The question for MgO (rock salt) is at which thickness of a film with (110) faces its band gap reaches 3.239 eV, within 0.004 eV. We answer it with HSE03 calculations in VASP. Before these calculations, the structures had already been relaxed with PBE. Only the settings 4.5, 10.5, 16.5 and 22.5 Å are available for runs.

The first run, at 16.5 Å, gives 3.228 eV. The result falls short of the target, but one run alone cannot show which way to move. We therefore ran 22.5 Å, which gives 3.239 eV. That result falls inside the tolerance, and the search ends after two runs.